## Search over share of Sb replaced by As for a chosen density in GaSb (zinc blende)

This section records a search for the share of Sb replaced by As that brings the density of GaSb (zinc blende) to 5.464 g/cm³, with a tolerance of 0.020 g/cm³. All runs use PBEsol in GPAW 26.7.0. Calculations are available only at the following settings: 0, 25, 50, 75 and 100 %.

At 100 %, the first run yields 5.214 g/cm³. With the first value too low at an end of the available range, all remaining settings lie on one side of it. Next comes 75 %, at which the result is 5.322 g/cm³.

A linear estimate based on the last two runs gives about 42 %. Taking the nearest available setting, 50 %, the result is 5.416 g/cm³. Continuing in the same direction, the next run is made at 25 %, and gives 5.495 g/cm³. Here the search finishes with no setting inside the tolerance. The results for 25 % and 50 %, which sit next to each other among the available settings, bracket the target of 5.464 g/cm³. The nearest result is that of 25 %, 5.495 g/cm³, and a linear estimate puts the target at about 35 %.